Among crystals that contain arsenic, a crystal with a given effective electron mass

Among 15 crystals that contain arsenic, the aim is to find one with an effective electron mass of 0.32 mₑ, within 0.03 mₑ, by calculating the effective electron mass with r2SCAN+rVV10 in the unnamed code for one candidate after another. Listed below is the minimum direct gap of each candidate, taken from earlier calculations.

\begin{tabular}{lr}
\hline
candidate & minimum direct gap (eV) \\
\hline
As2Te2Se (R-3m) & 0.65 \\
ScPbAsI2 (P-6m2) & 1.21 \\
AlGa5As6 (R3) & 1.13 \\
Ga4SbAsP2 (I-42m) & 1.00 \\
Ga2AsP (P3m1) & 1.46 \\
Al2GaSbAs2 (P3m1) & 0.31 \\
As4Te4SeS (P2/m) & 0.74 \\
Al2In4As5P (P3m1) & 0.86 \\
AlGa2SbAs2 (Pm) & 0.66 \\
RbPb2AsBr2 (P-6m2) & 0.43 \\
Al3As2P (P3m1) & 2.76 \\
Al2AsP (P3m1) & 2.55 \\
Ba2TaAsO6 (Fm-3m) & 2.55 \\
Ga6AsN5 (R32) & 0.41 \\
BAs (zinc blende) & 3.44 \\
\hline
\end{tabular}

For crystals that contain arsenic, earlier results indicate that the effective electron mass is mostly larger where the minimum direct gap is larger. The search uses this as a guide. Calculated first, AlGa5As6 gives 0.09 mₑ. Next, because the value is too low, comes Ga2AsP, whose minimum direct gap of 1.46 eV is larger. Its result is 0.18 mₑ. Too low a result calls for a larger minimum direct gap, and Al2AsP, with 2.55 eV, gives 0.32 mₑ. The target of 0.32 mₑ is met by Al2AsP, which gives 0.32 mₑ.